### Selecting a crystal by Fermi velocity among crystals that contain titanium

Which of 15 crystals that contain titanium has a Fermi velocity of 5.58 ×10⁵ m/s, within 0.20 ×10⁵ m/s? The Fermi velocity is calculated with r2SCAN+D3(BJ) in the unnamed plane-wave code, one candidate at a time.

Known values of mean atomic mass for all candidates are as follows.

| candidate | structure | mean atomic mass (u) |
|---|---|---|
| TiGe2 | Immm | 64.38 |
| TiSi2 | Immm | 34.68 |
| TiNb2Re | P2/m | 104.97 |
| TiNbPC | P4/mmm | 45.94 |
| TiSe2 | R-3m | 68.60 |
| TiAl2 | I4/mmm | 33.94 |
| HfTiSi | R3m | 84.81 |
| HfTiGe | R3m | 99.66 |
| TiV | Cmmm | 49.40 |
| TiTa | Cmmm | 114.41 |
| Ti2CuRu | P4mm | 65.09 |
| TiSe2 | R3m | 68.60 |
| TiAlCu2 | Heusler | 50.49 |
| TiTe2 | R3m | 101.02 |
| TiNbCN | P4/mmm | 41.70 |

For crystals that contain titanium, earlier results indicate that the Fermi velocity is mostly lower where the mean atomic mass is higher, which informs the choice of candidate.

For the first candidate, TiTa, the result is 3.67 ×10⁵ m/s. HfTiSi follows, as its mean atomic mass of 84.81 u is lower and the last result was too low. The result is 2.64 ×10⁵ m/s. With HfTiSi, the result moved away from the target, against expectation from mean atomic mass. Other factors play a part, and the search goes on. Since the result is too low, TiNbPC is chosen for its lower mean atomic mass (45.94 u). It gives 6.26 ×10⁵ m/s. The last two results, joined by a straight line, suggest a mean atomic mass near 53.24 u. Next is TiAlCu2 (50.49 u), the closest remaining, with 5.47 ×10⁵ m/s. Here the result falls within the tolerance, identifying this crystal as the one looked for.